We're searching for the share of Sn replaced by Si that gives SnO2 (rutile) a lattice parameter c of 3.07 Å, plus or minus 0.03 Å, by running r2SCAN in VASP at several settings. We can only run the calculation at a fixed set of settings, namely 0, 25, 50, 75 and 100 %.

We start at 100 % and get 2.67 Å. So the opening run was at the edge of the range, and it gave too low a value. There is no room to go further out, which means every remaining candidate is on one side. We take 75 % next and get 2.82 Å. If we draw a straight line through the last two runs, it reaches the target at about 33 %. The nearest setting we can use is 25 %, and that gives 3.08 Å. That meets the target of 3.07 Å within the tolerance. The search took three runs in total.